Among 12 crystals that contain gallium, one is sought whose longitudinal speed of sound lies within 0.1 km/s of 5.9 km/s. The longitudinal speed of sound is obtained candidate by candidate from PET-OMat-S calculations in UPET 0.3.1.

Each candidate's mean atomic mass, known beforehand, is given in the table below.

```
candidate    structure  mean atomic mass (u)
GaIn3S6             R3                 60.65
AlGa6Sb4As3        R3m                 82.65
AlGa2As3            R3                 65.20
Y2GaAg          P4/mmm                 88.85
Ga5InSb5As          Cm                 95.60
Al2Ga4As3P3         P1                 54.21
Y2AlGa3N6           P1                 41.50
Al2GaIn2N5         R3m                 42.34
Al2Ga2Sb3As       Fmm2                 79.20
CrGaP            P-62m                 50.90
Ga2InN3          P-3m1                 49.38
Ga2InBi3         I-4m2                146.87
```

For crystals that contain gallium, earlier calculations indicate that the longitudinal speed of sound is mostly lower where the mean atomic mass is higher. The selection of candidates follows this trend. Al2GaIn2N5 is taken first. Its longitudinal speed of sound is 7.0 km/s. The result exceeds the target. The next candidate is therefore AlGa2As3, whose mean atomic mass is higher at 65.20 u, and it yields 5.0 km/s. A straight line through the last two results puts the target at a mean atomic mass of about 54.91 u. Of the candidates left, Al2Ga4As3P3 comes nearest (54.21 u), and it gives 5.6 km/s. From the last two results, a linear estimate suggests a mean atomic mass of about 48.71 u. The remaining candidate nearest to this is Ga2InN3 (49.38 u), giving 6.6 km/s. With the result above the target, CrGaP follows, having a mean atomic mass of 50.90 u, which is higher. Its result is 5.7 km/s. The mean atomic mass of the wanted crystal should lie between 49.38 u and 50.90 u, on the evidence of the results so far and the rule behind the search. No untried candidate is to be found there, so the search stopped after five runs. The nearest result was 5.7 km/s, for CrGaP.